# Films that contain lead: screening by ionisation energy

Target: an ionisation energy of 4.711 eV ± 0.020 eV, sought among 9 films that contain lead. Each candidate is a separate HSE06 calculation in VASP. Geometry relaxation was done separately with PBE, and the resulting structures were used as they stood.

The table below lists the band gap of each candidate, taken from earlier calculations.

| candidate | crystal structure | film | band gap (eV) |
|---|---|---|---|
| SnPb2Te2Se(10-10) | P-3m1 | 15.7 Å | 0.884 |
| Pb2SeS(11-20) | R-3m | 4.3 Å | 2.318 |
| PbSbBrO2(100) | I4mm | 7.9 Å | 2.758 |
| Pb5Te2Se3(100) | C2/m | 19.4 Å | 1.032 |
| Pb5Se4S(100) | Immm | 8.7 Å | 1.750 |
| Ge2PbTe3(11-20) | – | 13 Å, Pb at the surface | 0.862 |
| PbSe(110) | rock salt | 13.2 Å | 1.503 |
| Pb3TeSeS(11-20) | P3m1 | 8.9 Å | 1.752 |
| Pb3SeS2(100) | C2/m | 6.4 Å | 0.547 |

The choice was guided by earlier results for films that contain lead: where the band gap is larger, the ionisation energy is mostly higher as well.

Starting with Pb5Se4S(100), the calculated ionisation energy is 5.197 eV. The value is above the target, so Pb5Te2Se3(100) is chosen for its smaller band gap of 1.032 eV. Its result is 5.029 eV. With the result too high, the next choice is Pb3SeS2(100), which has a smaller band gap (0.547 eV). The calculation gives 4.719 eV. This crystal is therefore the one sought, and the search ends here.